We asked at which biaxial strain in the (0001) plane the strain normal to the plane of TaNb2N3 (P-6m2) reaches -0.5 %, to within 0.1 %, and answered this with PBEsol calculations in VASP. Runs could be performed only at -3, -1.5, +1.5 and +3 %.

Starting at -1.5 %, we obtain 0.6 %.

Our value is too high. We know that a crystal that is stretched in a plane usually gets thinner across it, so the next setting to try is +1.5 %, and it yields -0.5 %. The result falls within the tolerance, which completes the search after two runs.